## The band gap of ScGa2InO6 (R3) as a function of biaxial strain in the (0001) plane

The aim is the biaxial strain in the (0001) plane that brings the band gap of ScGa2InO6 (R3) to 2.35 eV within 0.01 eV. The calculations use PBE in CP2K. Calculations are available only at 0, +0.8, +1.6 and +2.4 %.

The calculation at 0 %, the starting point, gives 2.52 eV.
At the extreme setting the first result was too high, which leaves settings on one side only. The next run, at +1.6 %, gave 2.35 eV.
The target of 2.35 eV is thus met within the tolerance, and the search stops here.